Target: a Drude plasma energy of 4.360 eV, within 0.200 eV, among 12 crystals that contain magnesium. Candidates are run one by one with PBEsol in the unnamed code.

Known volume per atom of the candidates, from earlier calculations, is listed below.

```
candidate     structure  volume per atom (Å³)
MgCu2       cubic Laves                13.905
Ba3MgO            Pm-3m                33.226
MgTiPt2          P4/mmm                15.233
Li2Mg       cubic Laves                19.655
MgPd3            I4/mmm                14.956
NaMgGe           P4/nmm                23.339
BaMgIn3           I-4m2                28.541
Ca3MgO            Pm-3m                23.774
MgAuSn     half-Heusler                22.078
MgScZn2         Heusler                17.113
MgAg3        Cu3Au type                16.961
SrMg3             Fm-3m                27.616
```

Earlier results show a pattern for crystals that contain magnesium. Those with a larger volume per atom mostly have a lower Drude plasma energy, which guides the next pick.

The first candidate is Ba3MgO. Its Drude plasma energy comes out at 3.365 eV. Too low, so next is SrMg3, with its smaller volume per atom (27.616 Å³). It comes out at 4.400 eV. With this result the search is complete: this crystal meets 4.360 eV.